Which of 9 crystals that contain mercury has a shear modulus of 35.5 GPa, within 0.2 GPa? We calculate the shear modulus with SevenNet-l3i5 in SevenNet 0.13.0, one candidate at a time.

The table below gives the formation energy for each candidate, taken from earlier calculations.

| candidate | structure | formation energy (eV/atom) |
|---|---|---|
| GaCuHg2S4 | Aem2 | −0.35 |
| Mg6CdHgF16 | C2/m | −3.11 |
| Zn2Hg2Se3S | Pm | −0.43 |
| ZnCdHgSe3 | Imm2 | −0.50 |
| MgCd2Hg3O6 | Cm | −0.84 |
| Ag2HgSnS4 | Ama2 | −0.24 |
| Zn3CdHgSe5 | Imm2 | −0.58 |
| ZnHgAsBr | P3m1 | −0.28 |
| CsHgF3 | cubic perovskite | −2.04 |

For crystals that contain mercury, earlier results suggest that the shear modulus is mostly lower where the formation energy is higher. We use this as a guide.

We start with Zn2Hg2Se3S, which gives 16.3 GPa.

Since the result is below the target, the next candidate should have a lower formation energy. We choose CsHgF3 (−2.04 eV/atom), which gives 15.6 GPa.

The result for CsHgF3 moved away from the target, against the rule of thumb, so the formation energy is not the only factor. We continue the search. Since the result is below the target, the next candidate should have a lower formation energy. We choose Mg6CdHgF16 (−3.11 eV/atom), which gives 35.4 GPa.

This matches the target of 35.5 GPa within the tolerance, so this crystal is the one we were looking for, found after three runs.